The question is at which pressure the minimum direct gap of MgZrF6 (Fm-3m) reaches 7.206 eV, within 0.030 eV. This can be answered with calculations using PBE in GPAW. Of all the settings one might want, only 0, 5, 10 and 20 GPa can actually be computed.

At 0 GPa the result is 6.587 eV.

At an end of the range, the first value was too low. There is nothing further out to try, so the search steps inward to 10 GPa, where the value is 6.945 eV.

Fitting a straight line to the last two runs gives roughly 17.3 GPa. Taking the nearest available setting, 20 GPa, the result is 7.220 eV.

That is within tolerance of the target, so the search stops here.